Goal of this search: a minimum direct gap of 4.03 eV for GePbB2O6 (R-3), with a tolerance of 0.01 eV. The setting varied is biaxial strain in the (0001) plane. Calculations use rVV10 in VASP. The geometry was not relaxed here. That step used PBE beforehand. We may pick from -1.5, -1, -0.5 and 0 %. No other setting can be run.

Run one is at −0.5 %. It yields 4.11 eV. That is too high. One run does not show which way to go. So a second run follows at −1.5 %. It gives 4.26 eV.

Draw a straight line through the last two results. It hits the target at about +0.03 %. We run the nearest setting, 0 %, and get 4.03 eV. Close enough. The target of 4.03 eV is reached, and the search ends after three runs.

For reference, every run is listed below in sequence.

\begin{tabular}{lr}
\hline
strain (\%) & minimum direct gap (eV) \\
\hline
-0.5 & 4.11 \\
-1.5 & 4.26 \\
0 & 4.03 \\
\hline
\end{tabular}